**Search over pressure for a target minimum optical phonon frequency of Cs2TiCl6 (Fm-3m)**

Calculations with PBEsol in Quantum ESPRESSO 7.5 were used to find at which pressure the minimum optical phonon frequency of Cs2TiCl6 (Fm-3m) came to 70.7 cm⁻¹, within 1.0 cm⁻¹. Runs were possible only at 0, 1.5, 3, 4.5 and 6 GPa.

At 1.5 GPa, the first result was 59.9 cm⁻¹. The result lay below the target, and a second point was needed to find the direction. At 0 GPa the value was 49.1 cm⁻¹. A linear estimate from the last two runs put the target at about 3.0 GPa, so the next run was at 3 GPa, the closest setting available. It gave 66.4 cm⁻¹. Continuing the same way, the next run was made at 6 GPa, giving 74.3 cm⁻¹. A straight line through the last two runs reached the target at about 4.6 GPa. The nearest available setting was 4.5 GPa, which gave 70.7 cm⁻¹. This met the target within the tolerance. In all, five runs were made.